Search for a target electron affinity among sheets that contain sulfur

This entry documents a search among 15 sheets that contain sulfur for an electron affinity of 5.37 eV (tolerance 0.05 eV), evaluating candidates individually with LDA in GPAW 26.7.0. Structural relaxation was carried out separately, with rev-vdW-DF2, before the properties were computed. Values of band gap from earlier calculations are available for all candidates and are shown here.

```
candidate          form  band gap (eV)
Mo2SeS3        2 layers            1.2
CrPS4          2 layers            0.4
PtSnSe2S2      2 layers            0.6
PdS2           2 layers            0.5
GaSBr      single layer            1.3
PtS2           3 layers            0.6
Sn2SbS2I3      2 layers            0.8
Sc2Ge2S5   single layer            1.0
CrGaS2Br2  single layer            0.2
MoS2       single layer            1.7
WMoS4          2 layers            1.2
PtSeS      single layer            1.4
MnSnP2S6   single layer            0.9
CdSnP2S6       2 layers            1.5
MnPtS4     single layer            0.4
```

Earlier results for sheets that contain sulfur show that those with a larger band gap mostly have a smaller electron affinity. This guides the choice of the next candidate. The search starts with Mo2SeS3, which gives 4.71 eV. This result is too low. A crystal with a smaller band gap is therefore next. This is PtSnSe2S2, with a band gap of 0.6 eV. It gives 5.04 eV. Too low, so the search moves to a smaller band gap. CrGaS2Br2, with 0.2 eV, gives 5.71 eV. As the result exceeds the target, the next candidate should have a larger band gap. PdS2, with 0.5 eV, yields 4.94 eV. Since the result is below target, CrPS4 is chosen for its smaller band gap of 0.4 eV. It gives 5.37 eV. This value lies within the tolerance, which identifies the crystal sought. The search stops after five runs.